## Finding a crystal with the wanted density among crystals of space group P-3m1

The question: which of 13 crystals of space group P-3m1 has a density of 8.78 g/cm³, within 0.20 g/cm³? We calculate the density with SevenNet-l3i5 in SevenNet, one candidate at a time. The mean atomic mass is already known for every candidate, as listed below.

| candidate | mean atomic mass (u) |
|---|---|
| ZrNb3C2N2 | 52.7 |
| NiCu | 61.1 |
| LaYAl2O6 | 37.8 |
| Pd2Pt | 136.0 |
| Ni5CuSn6 | 89.1 |
| Ge2SnTe3 | 107.8 |
| CuPd5Sn6 | 109.0 |
| ZrTiN2 | 41.8 |
| HfAl2PbO6 | 53.6 |
| In3Pd2 | 111.5 |
| Mg3SeO2 | 30.6 |
| SrCd2As2 | 92.5 |
| Ba8S7O | 83.7 |

Among crystals of space group P-3m1, a higher mean atomic mass mostly goes with a higher density, according to earlier results. That helps us pick the next candidate. We begin with HfAl2PbO6, which gives 7.14 g/cm³. Below the target, so we choose Ba8S7O, whose mean atomic mass of 83.7 u is higher, and obtain 4.36 g/cm³. The rule of thumb fails for Ba8S7O, whose result moves away from the target. The mean atomic mass is not everything, so the search goes on. Since the result is below the target, we pick Pd2Pt, with a higher mean atomic mass of 136.0 u. Result: 14.54 g/cm³. By a linear estimate, the target should sit at a mean atomic mass near 106.4 u. So we try Ge2SnTe3, whose mean atomic mass of 107.8 u is closest, and obtain 6.16 g/cm³. Drawing a straight line through the two latest results, we expect the target near a mean atomic mass of 116.6 u. We take In3Pd2 (111.5 u) and get 8.89 g/cm³. So this is the crystal we wanted, and the search ends here.